The question is which of 12 crystals that contain zinc has a transverse speed of sound of 2.05 km/s, within 0.05 km/s. The transverse speed of sound is calculated with MACE-MPA-0 in MACE 0.3.16, one candidate at a time. For every candidate, the mean atomic mass is already available. The list follows.

<table>
<tr><th>candidate</th><th>structure</th><th>mean atomic mass (u)</th></tr>
<tr><td>MgZnCd2Sn4O12</td><td>R3</td><td>49.07</td></tr>
<tr><td>Mg4ZnS5</td><td>C2/m</td><td>32.29</td></tr>
<tr><td>Zn2HgO3</td><td>R-3m</td><td>63.22</td></tr>
<tr><td>Mg2ZnS3</td><td>P3m1</td><td>35.03</td></tr>
<tr><td>CaZnCu4O6</td><td>Pmm2</td><td>37.97</td></tr>
<tr><td>ZnCu2GeTe4</td><td>Aem2</td><td>96.94</td></tr>
<tr><td>ZnSiO3</td><td>R-3c</td><td>28.29</td></tr>
<tr><td>ZnIn2SiO6</td><td>P-6m2</td><td>41.91</td></tr>
<tr><td>Zn4Te2SeS</td><td>P2/m</td><td>78.47</td></tr>
<tr><td>Zn3Au</td><td>Cu3Au type</td><td>98.28</td></tr>
<tr><td>Zn2Cu4GeSnSe8</td><td>C2</td><td>75.50</td></tr>
<tr><td>ZnNi3</td><td>Cu3Au type</td><td>60.36</td></tr>
</table>

The choice of candidate relies on earlier results for crystals that contain zinc. In those results, the transverse speed of sound is mostly lower where the mean atomic mass is higher.

The first crystal tried is ZnSiO3, with a transverse speed of sound of 2.96 km/s. This is too high. So a crystal with a higher mean atomic mass is next: ZnNi3, with 60.36 u. It gives 2.78 km/s. This lies above the target. Next is Zn4Te2SeS, whose mean atomic mass is higher, at 78.47 u. Its result is 2.07 km/s. This crystal meets the target. No further candidates were checked.